### Finding a crystal with a given volume per atom among crystals of space group Cm

The search covers 10 crystals of space group Cm, with the goal of a volume per atom of 16.8 Å³ within 0.3 Å³. One candidate at a time is calculated with PET-OMat-S, run in UPET.

Each candidate's mean atomic mass, which is already available, is given in the table below.

| candidate | mean atomic mass (u) |
|---|---|
| ZnGaCuS3 | 49.14 |
| TaNbAs2 | 105.92 |
| Ga5BP6 | 45.44 |
| YZr2Al3Ni3 | 58.71 |
| NbW2SiGe5 | 94.65 |
| Ni7RuSi8 | 46.04 |
| Ga4As2PN | 59.21 |
| YScAl4N6 | 27.15 |
| MgZn2CdSe4 | 72.92 |
| Si3GeC4 | 25.62 |

Earlier results for crystals of space group Cm show that those with a higher mean atomic mass mostly have a larger volume per atom. This trend guides the choice of the next candidate.

The first candidate is Ni7RuSi8, and its volume per atom comes out as 12.4 Å³.

Since the last result is too low, MgZn2CdSe4 is chosen next for its higher mean atomic mass of 72.92 u. The calculation gives 26.0 Å³.

Joining the last two results with a straight line points to a mean atomic mass of about 54.74 u. Among those still untried, YZr2Al3Ni3 (58.71 u) is nearest, and its result is 16.7 Å³.

The result falls within the tolerance, so this crystal is the one sought, found after three runs.